Using LDA in VASP, we search 11 films with (11-20) faces for one with an electron affinity of 4.84 eV, allowing a deviation of 0.04 eV. Candidates are calculated one at a time. The crystal structures were relaxed beforehand with PBEsol, a different method from the one used for these calculations.

From earlier calculations, the candidates have the following values of band gap.

```
candidate           crystal structure                     film  band gap (eV)
Al2AsP(11-20)                     R3m                   13.8 Å           0.82
K3Ag2Bi5S10(11-20)                  –  10 Å, Ag at the surface           0.68
NaInSe2(11-20)                   R-3m                    7.9 Å           1.71
Cd5Se2S3(11-20)                   R3m                    8.4 Å           1.44
Al3AsP2(11-20)                   P3m1                    9.8 Å           0.82
ScAl2InN4(11-20)                 P3m1                    5.0 Å           1.16
GeSnSeS(11-20)                    R3m                    6.0 Å           0.36
Pb2SeS(11-20)                    R-3m                    8.5 Å           1.06
GaSb(11-20)                  wurtzite                   10.8 Å           0.78
AgInTe2(11-20)                   P3m1                    4.6 Å           1.60
GaAlN2(11-20)                    P3m1                    6.3 Å           2.23
```

The choice of candidate is guided by earlier results for films with (11-20) faces, in which a larger band gap mostly came with a smaller electron affinity.

The search starts with NaInSe2(11-20), which gives 3.93 eV. That is too low. Moving to a smaller band gap, we take K3Ag2Bi5S10(11-20), whose band gap is 0.68 eV. Its result is 4.86 eV. With a result this close to 4.84 eV, this crystal is the answer, found after two runs.